## Tuning the lattice parameter a of Li3Sb (Fm-3m) by share of Sb replaced by Bi

The question is which share of Sb replaced by Bi brings the lattice parameter a of Li3Sb (Fm-3m) to 4.700 Å, within 0.005 Å. Each run uses PBEsol in VASP 6.6.1. Runs can be made at 0, 33.3, 66.7 and 100 % and at no other settings.

The first run, at 0 %, gives 4.592 Å. The first run used the extreme setting and gave a value that is too low, so only settings on one side remain. The next is 66.7 %, which gives 4.664 Å. Right direction, too short a step. The next run, at 100 %, gives 4.701 Å. The result lies within tolerance, and the search is complete after three runs. Interpolating between runs puts exactly 4.700 Å at about 99.1 %.

Table of runs, in order of execution:

```
share replaced (%),a (Å)
0,4.592
66.7,4.664
100,4.701
```